The question is which of 11 crystals that contain magnesium has an effective electron mass of 0.38 mₑ, within 0.02 mₑ. I calculate the effective electron mass with GLLB-SC in GPAW, one candidate at a time. All structures used here had already been relaxed with PBEsol.

Earlier calculations give the minimum direct gap for each candidate, as follows.

| candidate | minimum direct gap (eV) |
|---|---|
| Mg4ZnCdAs4 (Pm) | 1.214 |
| Mg2Cd4SeS5 (P3m1) | 2.198 |
| SrMgF4 (R-3m) | 11.810 |
| MgGeN2 (I-42d) | 4.536 |
| Mg3CdSe3S (R3m) | 3.944 |
| Mg5HgTe5S (Cm) | 2.614 |
| MgRh2O4 (spinel) | 2.570 |
| MgGeO3 (R-3) | 6.794 |
| MgZnSe2 (Cm) | 3.306 |
| MgHgS2 (R3m) | 1.839 |
| MgS (rock salt) | 6.358 |

Among crystals that contain magnesium, a larger minimum direct gap has mostly gone with a larger effective electron mass in earlier results, so I chose the next candidate on that basis. First run: Mg5HgTe5S, giving 0.22 mₑ. The value lies below the target, which points to a larger minimum direct gap. The next candidate is MgGeN2, with 4.536 eV, and it yields 0.27 mₑ. That is too low, so the next candidate should have a larger minimum direct gap. I chose MgGeO3, whose minimum direct gap is 6.794 eV. It gives 0.41 mₑ. The straight line through the last two results meets the target near a minimum direct gap of 6.310 eV, so I ran MgS, whose minimum direct gap of 6.358 eV is the closest left. It gives 0.39 mₑ. The result meets the target value 0.38 mₑ, so this is the crystal I was looking for.